Which of 10 crystals of space group Amm2 has a degree of spin polarisation near the Fermi level of 49.36 %, within 2.00 %? The degree of spin polarisation near the Fermi level is calculated with LAK in VASP, one candidate at a time. All calculations use structures previously relaxed with PBEsol. The mean atomic mass is already known for every candidate:

<table>
<tr><th>candidate</th><th>mean atomic mass (u)</th></tr>
<tr><td>Fe3Pd2Re3</td><td>117</td></tr>
<tr><td>Fe3Pt2Re3</td><td>140</td></tr>
<tr><td>VWO5</td><td>45</td></tr>
<tr><td>Fe4Co2NiPt</td><td>74</td></tr>
<tr><td>VPb2SbO6</td><td>68</td></tr>
<tr><td>Co4NiPd3</td><td>77</td></tr>
<tr><td>GaFe4Os2Sn</td><td>99</td></tr>
<tr><td>Mn3W3B4</td><td>76</td></tr>
<tr><td>CrW2CO2</td><td>77</td></tr>
<tr><td>Fe2Ni2Pd3Pt</td><td>93</td></tr>
</table>

For crystals of space group Amm2, earlier results show mean atomic mass and degree of spin polarisation near the Fermi level mostly moving in opposite directions. A higher mean atomic mass therefore points to a lower degree of spin polarisation near the Fermi level.

Candidate one is Fe3Pd2Re3, at 18.33 %. The value falls short of the target, which points to a lower mean atomic mass. Co4NiPd3, with 77 u, gives 68.26 %. Linear estimate: a mean atomic mass of about 92 u. Nearest remaining candidate: Fe2Ni2Pd3Pt, at 93 u, giving 57.64 %. A straight line through the last two results puts the target at a mean atomic mass of about 105 u. Of the remaining candidates, GaFe4Os2Sn comes nearest, at 99 u, and gives 22.02 %. After four runs, the search stops without a result. The results and the search rule place the wanted mean atomic mass between 93 u and 99 u. None of the untried candidates lies in this interval. The nearest value came from Fe2Ni2Pd3Pt: 57.64 %.